Strain normal to the plane of MgSiO3 (R-3) as a function of biaxial strain in the (11-20) plane

Calculations in VASP with HSE06 are used here. They should find the biaxial strain in the (11-20) plane at which MgSiO3 (R-3) reaches a strain normal to the plane of 1.6 %, within 0.2 %. Only a limited set of settings is available. It consists of -3, -1.5, +1.5 and +3 %.

Run one is at -1.5 %. It yields 0.8 %. Our value is too low. Because a crystal that is stretched in a plane usually gets thinner across it, the search moves toward -3 %. That run gives 1.7 %. It meets the tolerance. In total the search took two runs.